The question was at which strain along [110] under uniaxial stress the volume per atom of CaCu2O2 (I4_1/amd) would be 13.21 Å³, with a tolerance of 0.01 Å³. It was answered by runs with r2SCAN in VASP. The runs were restricted to the following settings: -1.6, -0.8, 0, +0.8 and +1.6 %.

Starting at −0.8 %, the calculation returned 13.07 Å³. +0.8 % was tried next and gave 13.16 Å³. It had been chosen because the value was too low and because stretching a crystal usually gives it more volume. From the last two runs, a linear estimate placed the target at roughly +1.69 %. The nearest setting available was +1.6 %, which gave 13.21 Å³. With this value inside the tolerance, the search was complete after three runs.